We search 8 crystals of space group P4mm for a Fermi velocity of 2.6 ×10⁵ m/s, allowing 0.1 ×10⁵ m/s either way. One candidate at a time, the Fermi velocity is calculated with PBEsol in FLEUR. Before these calculations, all structures were relaxed with LDA. The mean atomic mass of the candidates is already available and is listed here.

| candidate | mean atomic mass (u) |
|---|---|
| TiFeCoRe | 87 |
| CoNiSiSn | 66 |
| TiFeIrRe | 121 |
| TiFeRhRe | 98 |
| Ti2InAg | 80 |
| CoNiSiGe | 55 |
| TiFeNiRe | 87 |
| CoNiCu2 | 61 |

For crystals of space group P4mm, earlier results point to an opposite trend: a higher mean atomic mass mostly means a lower Fermi velocity. That trend guides our choice. Our first calculation is for CoNiSiGe, with a result of 3.5 ×10⁵ m/s. The value lies above the target, so we turn to TiFeCoRe, whose mean atomic mass of 87 u is higher. It comes out at 1.9 ×10⁵ m/s. We are too low, which points to a crystal with a lower mean atomic mass. With 66 u, CoNiSiSn fits, and it gives 3.5 ×10⁵ m/s. From a straight line through the previous two results, the target should sit at a mean atomic mass near 78 u. The best match left is Ti2InAg, whose mean atomic mass is 80 u, and it gives 2.6 ×10⁵ m/s. This crystal matches the target of 2.6 ×10⁵ m/s, so the search ends after four runs.